We search 10 crystals that contain arsenic for a minimum direct gap of 1.177 eV, within 0.080 eV. The calculations use PBE+D3 in CP2K. One candidate is done at a time. Earlier calculations give the mean nearest-neighbour distance of each candidate:

```json
[
  {"candidate": "As4S3O3", "structure": "C2", "mean nearest-neighbour distance (Å)": 1.99},
  {"candidate": "AlGa4As5", "structure": "R3m", "mean nearest-neighbour distance (Å)": 2.47},
  {"candidate": "Al3AsP2", "structure": "C222", "mean nearest-neighbour distance (Å)": 2.39},
  {"candidate": "Mg3As2", "structure": "Pn-3m", "mean nearest-neighbour distance (Å)": 2.68},
  {"candidate": "Al3GaAs2P2", "structure": "R3m", "mean nearest-neighbour distance (Å)": 2.40},
  {"candidate": "MgCdAs2O7", "structure": "C2", "mean nearest-neighbour distance (Å)": 1.80},
  {"candidate": "Al4SbAsP2", "structure": "Pmm2", "mean nearest-neighbour distance (Å)": 2.44},
  {"candidate": "AlGaInAs3", "structure": "Cm", "mean nearest-neighbour distance (Å)": 2.50},
  {"candidate": "Zn2As3I", "structure": "C2/c", "mean nearest-neighbour distance (Å)": 2.52},
  {"candidate": "BAsO4", "structure": "I-4", "mean nearest-neighbour distance (Å)": 1.53}
]
```

The choice rests on earlier results for crystals that contain arsenic. In these, the minimum direct gap mostly falls as the mean nearest-neighbour distance rises. The search begins with MgCdAs2O7, whose minimum direct gap is 2.240 eV. The result is above the target. So the next pick is Al3AsP2, with a larger mean nearest-neighbour distance of 2.39 Å. It gives 1.594 eV. Since the result is too high, the next candidate has a larger mean nearest-neighbour distance. This is Zn2As3I, with 2.52 Å. Its result: 1.190 eV. That is close enough to 1.177 eV. This crystal is the answer.